The target is a volume per atom of 13.743 Å³ for NbVWSi6 (P2), within 0.010 Å³. I varied the strain along [001] under uniaxial stress and calculated each setting with PBE in VASP 6.6.1. The runs are limited to -2.4, -1.6, -0.8 and 0 %.

At −0.8 %, the first result is 13.665 Å³.

The current value is too low. The relevant fact here is that stretching a crystal usually gives it more volume. Following it, the next setting is 0 %. That run gives 13.737 Å³.

That is close enough to the target of 13.743 Å³, and I stopped there.